The search covers 13 crystals that contain selenium. Volume per atom is calculated successively with LDA in VASP until a value within 0.500 Å³ of 28.950 Å³ is found. Known values of mean atomic mass for all candidates:

```
candidate     structure  mean atomic mass (u)
Pb4TeSe3          Pm-3m                149.16
GePbSe3              Cm                103.35
Zn2HgSeS2            Cm                 79.07
GaSe          rock salt                 74.35
Cd4Te3Se          P-43m                113.93
Na2Hg2SeC         P-6m2                 89.69
SnPb5Se3S3           Cm                123.98
Ge2SeS              R3m                 64.07
Be3CdSe3S           R3m                 51.05
Cd3Te2Se           P3m1                111.90
Zn5CdTe2Se3S         Cm                 80.29
OsSbSe           P2_1/c                130.32
Ge3Te2Se          P-3m1                 92.01
```

Among crystals that contain selenium, a higher mean atomic mass has mostly gone with a larger volume per atom in earlier results, and the search uses this. The first candidate is Ge3Te2Se. Its volume per atom is 23.810 Å³. This is too low, so a crystal with a higher mean atomic mass is next: SnPb5Se3S3, with 123.98 u. It gives 26.012 Å³. The value is too low. Pb4TeSe3, whose mean atomic mass is higher at 149.16 u, is calculated next and gives 28.933 Å³. The result matches 28.950 Å³, so this crystal is the one sought. The search ends after three runs.